Calculations with LDA in PySCF were used to find at which number of layers the electron affinity of GeO (P4/nmm) came to 3.911 eV, within 0.020 eV. Structural relaxation had been carried out earlier with a different method, r2SCAN+rVV10. Calculations could be carried out only at 1, 2, 3 and 5 layers.

The search began at 2 layers, where the calculation gave 3.717 eV. With the result too low and no direction yet known, the next run was placed at 5 layers. It gave 3.898 eV. The target of 3.911 eV was thereby met within the tolerance, and the search ended after two runs.